### Search over pressure for the wanted lattice parameter c of Y2TeSe2 (I-4m2)

This part of the work searches over pressure for Y2TeSe2 (I-4m2) until its lattice parameter c matches 17.37 Å to within 0.01 Å, using PBEsol calculations in GPAW. We can carry out the calculations at 0, 2, 4 and 6 GPa, and at no other settings.

Starting from 0 GPa, we get 17.57 Å. Our current value is too high, and pressure usually shortens the lattice parameters. That tells us which side to search, so the next setting was 4 GPa, giving 17.37 Å. We are now within the tolerance of the target, so no further runs are needed. In total the search took two runs.